## The volume per atom of AlGa5N6 (R3) as a function of strain along [0001] under uniaxial stress: locating a target value

At which strain along [0001] under uniaxial stress does AlGa5N6 (R3) reach a volume per atom of 11.63 Å³, within 0.01 Å³? We determine this by MACE-MPA-0 calculations with MACE. No settings other than -1.6, -0.8, 0, +0.8 and +1.6 % can be used for a run.

Run 1 is made at -0.8 %. Result: 11.46 Å³.

Known from physics: stretching a crystal usually gives it more volume. With the current value too low, the search moves to +0.8 % and obtains 11.59 Å³.

The last two runs, joined by a straight line, point to roughly +1.29 %. At +1.6 %, the nearest setting available, the result is 11.66 Å³.

Since +0.8 % and +1.6 % are adjacent settings and their results lie on opposite sides of the target of 11.63 Å³, the search cannot go further. Neither is close enough. Of the two, +1.6 % comes nearer, giving 11.66 Å³. Drawing a straight line between the two results, the target would lie at about +1.26 %.